The task is to find the share of Hf replaced by Zr at which Ba2CaHf3O9 (Amm2) has a band gap of 5.20 eV, to within 0.01 eV. I use HSE06@PBE in GPAW for the runs. I took the structures from an earlier relaxation with PBE. Runs are possible at 0, 33.3, 66.7 and 100 %, and at no settings outside this list.

The run at 0 % comes first and gives 5.44 eV.

Because the first run, at the end of the range, gave a value that was too high, I could only move in one direction. I chose 66.7 % and obtained 5.20 eV.

This result is close enough to the target of 5.20 eV, and I end the search after two runs.